Searching cadmium-doped crystals that contain arsenic for a given change in volume per atom

Here's a search through 9 cadmium-doped crystals that contain arsenic for a change in volume per atom of 0.594 % (tolerance 0.070 %). Each change in volume per atom is a PBE calculation in GPAW, done one candidate at a time.

Here is the distance to the site's neighbours for each candidate, taken from earlier calculations:

```
candidate    crystal structure                      defect  mean distance to neighbours (Å)
Ga2SbAs                   P3m1  Cd-doped, cell of 36 atoms                            2.695
ZnGeAs2                  I-42d  Cd-doped, cell of 32 atoms                            2.613
AlInSbAs                  Pmm2  Cd-doped, cell of 32 atoms                            2.737
Al3Ga2SbAs4                R3m  Cd-doped, cell of 30 atoms                            2.630
CaGa2As2                  R-3m  Cd-doped, cell of 35 atoms                            2.658
AlGa3InAs5                 R3m  Cd-doped, cell of 30 atoms                            2.625
ZnSnAsP                   Pmm2  Cd-doped, cell of 32 atoms                            2.592
Al3As2P                   Imm2  Cd-doped, cell of 30 atoms                            2.596
GaIn3As4                   R3m  Cd-doped, cell of 32 atoms                            2.634
```

For cadmium-doped crystals that contain arsenic, earlier results suggest that those with a larger distance to the site's neighbours mostly have a smaller change in volume per atom. That helps narrow down which candidate to try.

I started with Cd-doped Al3As2P, which gives 1.317 %. Since the result is above the target, I picked a crystal with a larger distance to the site's neighbours, Cd-doped CaGa2As2 with 2.658 Å, and got 0.826 %. Going by a straight line through the last two results, the target sits at roughly 2.687 Å in distance to the site's neighbours. Next is Cd-doped Ga2SbAs (2.695 Å), the closest match left, at 0.724 %. That's too high, so next is a crystal with a larger distance to the site's neighbours: Cd-doped AlInSbAs, at 2.737 Å. It gives -0.321 %. After four runs, I have to report that the search came up empty. The results and the search rule both point to a distance to the site's neighbours somewhere between 2.695 Å and 2.737 Å, and there's no untried candidate in that interval. Cd-doped Ga2SbAs's value of 0.724 % was the nearest we got.